I searched for the biaxial strain in the (0001) plane at which the mean nearest-neighbour distance of MgZn4S5 (R3m) is 2.372 Å, give or take 0.001 Å, using PBE in the unnamed code. Only -1.5, 0, +1.5 and +3 % are available as settings for these runs.

Starting at 0 %, the calculation gave 2.365 Å.

With the current value too low, and given that stretching a crystal usually moves its atoms apart, the sensible next step was +3 %. It produced 2.377 Å.

From a linear estimate through the last two runs, the target should be at about +1.7 %. At +1.5 %, the nearest available setting, the result was 2.372 Å.

This lands close enough to the target of 2.372 Å, and the search ended after three runs.